Pressure needed for a given lattice parameter c in GaSb (P4/mmm)

Goal: find the pressure at which the lattice parameter c of GaSb (P4/mmm) reaches 4.1637 Å, within 0.0200 Å. Calculations with PET-OMAD-S in UPET 0.3.1. The grid of settings is fixed at 0, 1.5, 3 and 6 GPa, so every run has to use one of these.

The first calculation, at 0 GPa, returns 4.4056 Å. As pressure usually shortens the lattice parameters, a value that is too high calls for a step toward 3 GPa. That run gives 4.1635 Å. This result is close enough to 4.1637 Å, and the search ends.